Question: at which pressure does the band gap of Na3Sb (P6_3/mmc) reach 1.442 eV, within 0.040 eV? Calculations with r2SCAN in VASP are used to answer it. Only the following settings can be checked: 0, 2, 4, 6 and 8 GPa.

A first calculation at 8 GPa returns 1.721 eV.

The first run used the setting at one end of the range, and its value came out too high. Only settings on one side remain, so 6 GPa is next. It gives 1.591 eV.

Drawing a straight line through the last two results puts the target near 3.7 GPa. At 4 GPa, the nearest setting available, the result is 1.421 eV.

Since this is within tolerance, the search ends after three runs.